This section searches 10 crystals of space group R3 for a band gap of 2.83 eV within 0.10 eV, calculating one candidate at a time with PBEsol in GPAW. All calculations use structures relaxed beforehand with PBE. The candidates are listed below with their mean atomic mass, which is known beforehand.

| candidate | mean atomic mass (u) |
|---|---|
| Ru4GeSn3 | 104.13 |
| TiFe2BiO6 | 46.45 |
| ScAlBi2O6 | 58.59 |
| LuGa3O6 | 48.01 |
| Sc3AlO6 | 25.78 |
| GaIn3O6 | 51.02 |
| LiNb2AgO6 | 39.66 |
| Si3Ge3N8 | 29.59 |
| LaScAlBiO6 | 51.58 |
| ScTiBi2O6 | 60.68 |

The selection relies on a trend found earlier for crystals of space group R3: a higher mean atomic mass mostly accompanies a smaller band gap.

The first candidate is Sc3AlO6, whose band gap comes out as 4.28 eV. Too high a result calls for a higher mean atomic mass. The candidate TiFe2BiO6, at 46.45 u, gives 0.00 eV. A linear estimate from the last two results puts the target near a mean atomic mass of 32.78 u. The closest remaining candidate is Si3Ge3N8, with 29.59 u, which yields 2.83 eV. The crystal thus meets the target of 2.83 eV, and no further candidate is examined.